Among 11 crystals that contain yttrium, the workflow searches for one with an effective hole mass of 0.467 mₑ within 0.050 mₑ. The effective hole mass is obtained from PBE calculations in VASP 6.6.1, one candidate at a time. Previous calculations have determined the band gap of each candidate. These values are collected in the table below.

```
candidate   structure  band gap (eV)
LiYTe2            R3m           1.54
KYZr2O6        P4/mmm           2.72
KYHf2O6          Amm2           4.03
YAl2GaN4         Cmmm           1.86
Y2Sc3Ga2N7       Imm2           0.78
YScAlInN4          Pm           1.38
Y2Si3As4O3    P-42_1m           0.90
Y9ScIn2N12       C2/m           0.78
YCr2BiO6           R3           0.95
YSc3Al2N6          Cm           0.61
Y5GaN6          P-6m2           0.88
```

For crystals that contain yttrium, earlier results indicate that the effective hole mass is mostly larger where the band gap is larger. The search uses this to decide which candidate to try. The first calculation is for YAl2GaN4. Its effective hole mass comes out as 0.619 mₑ. Since the value is too high, a candidate with a smaller band gap is chosen next. This is LiYTe2, whose band gap is 1.54 eV, and its result is 1.059 mₑ. The result for LiYTe2 moved away from the target, against the rule of thumb, so the band gap is not all that decides the outcome. The search continues. To bring the value down, the next candidate should have a smaller band gap. The choice is YSc3Al2N6, at 0.61 eV, which gives 0.466 mₑ. This crystal is the one that was looked for, so the search ends here.